## Selecting from crystals that contain bismuth by minimum direct gap

This search goes through 12 crystals that contain bismuth to find a minimum direct gap of 4.078 eV, within 0.100 eV. One candidate is calculated at a time, using HSE06 in the unnamed code. Before these calculations, the structures had been relaxed with r2SCAN.

The table below gives the mean atomic mass of each candidate, known in advance.

| candidate | mean atomic mass (u) |
|---|---|
| Sc2AlBiO6 (P-6m2) | 42.2 |
| LuBiO4 (C2/c) | 74.7 |
| RbBiO2 (R-3m) | 81.6 |
| NaBiO2 (R-3m) | 66.0 |
| LaGa2BiO6 (I-42m) | 58.3 |
| In3BiS6 (P2_1/m) | 74.6 |
| NaTi2BiO6 (R3) | 42.4 |
| LuAl2BiO6 (P4/mmm) | 53.4 |
| Sr2Ca2BiSbO (I4mm) | 86.0 |
| LaAl2BiO6 (P-3m1) | 49.8 |
| BaBiAsO6 (P312) | 57.5 |
| Bi4PIO4 (C2/m) | 105.8 |

Previous results for crystals that contain bismuth suggest a link: a higher mean atomic mass mostly comes with a smaller minimum direct gap. The choice of candidates follows this. First comes RbBiO2, with a minimum direct gap of 2.707 eV. That is too low, so the next candidate has a lower mean atomic mass: BaBiAsO6, with 57.5 u. It gives 3.256 eV. Too low. The search moves to a lower mean atomic mass and takes NaTi2BiO6 (42.4 u). Its result is 4.139 eV. That settles it: this is the crystal that was looked for.